# Ba3HfSn2O9 (P4/mmm): volume per atom against strain along [110] under uniaxial stress

At which strain along [110] under uniaxial stress does the volume per atom of Ba3HfSn2O9 (P4/mmm) reach 14.23 Å³, within 0.01 Å³? Calculations with PET-MAD-S 1.6 in UPET answer this. Runs are possible only at -1, -0.5, 0, +0.5 and +1 %.

The calculation at +1 % comes first. It gives 14.35 Å³. The result is too high. Recall that stretching a crystal usually gives it more volume. We therefore try 0 % and get 14.27 Å³. From the last two runs, a straight line puts the target at about −0.50 %. The nearest setting is −0.5 %. There we get 14.23 Å³. This is within the tolerance. The search ends.